# Screening of crystals of four elements for a chosen minimum direct gap

Which of 16 crystals of four elements comes to a minimum direct gap of 0.73 eV, within 0.10 eV? Calculations with LDA in GPAW, made one candidate at a time, answer this. All structures had first been relaxed using PBEsol.

The candidates and their known mean atomic masses are as follows.

| candidate | mean atomic mass (u) |
|---|---|
| Sr2TiSnO6 (I4/m) | 44 |
| Ge3Sn2Te4Se (Cm) | 104 |
| Ba2ScTaO6 (Pmm2) | 60 |
| KLaZr2O6 (Amm2) | 46 |
| AlCuTeS (I2_12_12_1) | 63 |
| SrPb2P2O8 (R-3m) | 53 |
| BaSrHf2O6 (R3m) | 68 |
| Sc2SiGeO7 (Cm) | 28 |
| CsRbPb2I6 (P4/mmm) | 139 |
| CsLiTa2O6 (Fm-3m) | 60 |
| MgGaInTe4 (I-4) | 103 |
| Cd5HgSeS5 (P3m1) | 83 |
| Ba2BiSbO6 (C2/m) | 70 |
| CaGaInTe4 (I-4) | 105 |
| BaHf2SnO6 (P4/mmm) | 71 |
| HfTiPb2O6 (Fm-3m) | 74 |

In earlier results for crystals of four elements, those with a higher mean atomic mass mostly had a smaller minimum direct gap. I relied on this when choosing the next candidate.

1. A first calculation for MgGaInTe4 gave 1.11 eV.
2. As the result was above the target, the next candidate needed a higher mean atomic mass. CaGaInTe4, with 105 u, gave 0.75 eV.

Its value matches the target of 0.73 eV within the tolerance, so this is the crystal I was looking for.